Finding the share of N replaced by P at which BN (zinc blende) reaches a target volume per atom

The task is to find the share of N replaced by P at which BN (zinc blende) has a volume per atom of 7.25 Å³, to within 0.30 Å³. Calculations with SevenNet-l3i5, performed in SevenNet 0.13.0, provide the answer. Calculations can be carried out only at the following settings: 0, 25, 75 and 100 %.

We begin at 100 % and obtain 11.74 Å³.
An initial value above the target, obtained at the limit of the range, left settings on only one side to try. Next was 75 %: 10.18 Å³.
A straight line through the last two runs reaches the target at about 28 %. The nearest available setting is 25 %, which gives 7.05 Å³.
The result falls within the tolerance, and the search stops after three runs.